At which share of Te replaced by S does the lattice parameter a of Al2TeSe (single layer) reach 3.7140 Å, within 0.0100 Å? This is answered with PBEsol calculations in VASP. The available settings are 0, 33.3, 66.7 and 100 %. Runs at other values are not possible.

Run 1 is at 33.3 %. It gives 3.7989 Å. The result lies above the target. To find the direction, a second point is calculated at 66.7 %. It gives 3.7106 Å. Since this lies within the tolerance, the setting is accepted and the search ends.